# Biaxial strain in the (001) plane and the density of Fe2Ni4PdPt (Pmmm)

The aim is to find the biaxial strain in the (001) plane at which the density of Fe2Ni4PdPt (Pmmm) reaches 11.143 g/cm³, within 0.020 g/cm³. Calculations with PBEsol in VASP are used to answer this. Calculations are available only at -2, -1, 0, +1 and +2 %, so the question can be answered only for these settings.

A first calculation is made at -1 % and gives 11.436 g/cm³. Given that stretching a crystal usually lowers its density, and that the present value is too high, the setting 0 % follows. Its result is 11.334 g/cm³. From a straight line through the latest two points, the target is expected at about +1.9 %. The next run therefore uses +2 %, the closest available setting, and yields 11.149 g/cm³. With this value inside the tolerance, no further runs are needed.